The task is to find, among 13 titanium vacancies, one whose defect formation energy is 3.410 eV to within 0.300 eV. Each candidate is calculated in turn with PBEsol in the unnamed code. From earlier calculations we already know the outward shift of the neighbours of every candidate. These values are collected in the following table.

```
candidate   crystal structure                                                               defect  mean outward shift of neighbours (Å)
TiO2                 P4_2/mnm  Ti vacancy, −1% biaxial strain in the (001) plane, cell of 47 atoms                                  0.17
Ti2SiGe                P2_1/m                           Ti vacancy (site 4 of 4), cell of 31 atoms                                 -0.08
Ti                     P6/mmm                          Ti vacancy (14-fold site), cell of 35 atoms                                  0.01
Ti3CN2                   C2/m                           Ti vacancy (site 2 of 4), cell of 35 atoms                                  0.07
Hf4TiC5                  R-3m                                         Ti vacancy, cell of 39 atoms                                  0.08
TiVC2                  P4/mmm                                         Ti vacancy, cell of 31 atoms                                  0.01
ThTiB4                   Cmmm                                         Ti vacancy, cell of 23 atoms                                  0.04
TiAlNi2               Heusler                                         Ti vacancy, cell of 31 atoms                                  0.03
Ti2NbAl9                 C2/m                                         Ti vacancy, cell of 35 atoms                                 -0.01
TiPdGe                  P-62m                                         Ti vacancy, cell of 26 atoms                                  0.01
Hf3Ti3C2N4                 Cm                   Ti vacancy (next to 3 C and 3 N), cell of 35 atoms                                  0.10
Hf3Ti2Ga3            P6_3/mcm                                         Ti vacancy, cell of 31 atoms                                 -0.03
SrTiO3               P6_3/mmc                           Ti vacancy (site 1 of 2), cell of 29 atoms                                  0.10
```

Among titanium vacancies, a larger outward shift of the neighbours mostly goes with a higher defect formation energy, according to earlier results. This helps us choose the next candidate.

Our first choice is the Ti vacancy in Hf4TiC5, which gives 9.375 eV. Since the value is too high, we look for a smaller outward shift of the neighbours. The Ti vacancy in Ti2NbAl9, at -0.01 Å, gives 2.498 eV. We are below the target, so we move to the Ti vacancy in Ti, with a larger outward shift of the neighbours of 0.01 Å. Its result is 3.289 eV. The result fits the target of 3.410 eV, so this is the crystal we wanted. In all, the search took three runs.